### Locating a chosen longitudinal speed of sound among crystals of space group Pm-3m

The goal is a crystal with a longitudinal speed of sound of 3.4 km/s, within 0.1 km/s. The candidates are 13 crystals of space group Pm-3m. We compute them one after another with PBE in CP2K 2026.2.

Previous calculations provide the mean nearest-neighbour distance for all candidates. The table below collects them.

```
candidate,mean nearest-neighbour distance (Å)
Zr3InN4,2.33
Sn3PbTe4,3.23
TiGa3N4,2.16
Pb4SeS3,3.03
As,2.73
Li4Br3Cl,2.71
Na4BrCl3,2.91
Hf3InN4,2.30
Al3RhN,2.14
Ti3TlN,2.28
Sc3AlSi,2.69
Hf4C3N,2.31
Li3AuO,2.15
```

In earlier results for crystals of space group Pm-3m, a larger mean nearest-neighbour distance usually accompanies a lower longitudinal speed of sound. Candidates are chosen with this in mind. Our first candidate, Hf3InN4, yields 5.6 km/s. This exceeds the target. The next candidate has a larger mean nearest-neighbour distance. We choose Na4BrCl3, with 2.91 Å, which yields 4.2 km/s. Since the value is above the target, we try Pb4SeS3, with a larger mean nearest-neighbour distance of 3.03 Å. This gives 3.5 km/s. With this result inside the tolerance, the search identifies this crystal and stops.